The question here is at which strain along [1-100] under uniaxial stress the mean nearest-neighbour distance of Al5Ga2As5P2 (R3m) reaches 2.4209 Å, within 0.0010 Å, and we answer it with PBE calculations in VASP 6.6.1. What we have to work with is a fixed set of settings, namely -4.5, -3, -1.5 and 0 %.

First we try 0 %. That gives 2.4412 Å.

What we have so far is too high. Physics helps here: stretching a crystal usually moves its atoms apart. Following that, the next setting is −3 %, and it gives 2.4210 Å. So we have hit the target of 2.4209 Å within the tolerance, and it took two runs in total.